At which thickness of a film with (111) faces does the density of states near the Fermi level of Co (fcc) reach 0.81 states/eV per atom, within 0.01 states/eV per atom? Calculations with LDA in VASP answer this. All structures had been relaxed with PBEsol first. That is a different method from the one used here. The available settings are 4, 8, 12 and 16 Å, and no others.

The first run is at 8 Å. It gives 0.87 states/eV per atom.

This is too high. One run does not show which way to go. So a second run is made at 4 Å. It gives 0.82 states/eV per atom.

This meets the target 0.81 states/eV per atom. No further runs are needed.